The task is to find which of 9 films that contain phosphorus has an ionisation energy of 5.42 eV, within 0.03 eV. We shall calculate the ionisation energy with HSE06 in VASP 6.6.1, taking one candidate after another. Before these calculations, the crystal structures were relaxed with a different method, PBEsol.

Before we begin, it helps to look at the band gap of each candidate, known from earlier calculations.

| candidate | crystal structure | film | band gap (eV) |
|---|---|---|---|
| GaInAsP(11-20) | R3m | 8.1 Å | 1.859 |
| AlGa2In2P5(010) | Imm2 | 4.0 Å | 2.492 |
| Al4GaSb2P3(11-20) | R3m | 8.1 Å | 1.464 |
| Al6SbAsP4(100) | – | 8 Å, Sb at the surface | 1.920 |
| Ba5P4(100) | Pnma | 8.3 Å | 0.992 |
| In4SbAsP2(11-20) | – | 9 Å, As at the surface | 1.534 |
| Ga4AsPN2(11-20) | – | 7 Å, P at the surface | 1.349 |
| Al4SbAs2P(010) | Cm | 4.1 Å | 2.523 |
| In20Sb2As3P15(11-20) | – | 10 Å, Sb at the surface | 1.530 |

We can use earlier results for films that contain phosphorus here: those with a larger band gap mostly have a higher ionisation energy, so this guides the choice.

First, Al6SbAsP4(100): the calculation gives 6.00 eV.

Too high. Following the rule of thumb, we move to a smaller band gap and try In20Sb2As3P15(11-20) (1.530 eV), which gives 5.43 eV.

This is within the tolerance, so this crystal is the one we were looking for.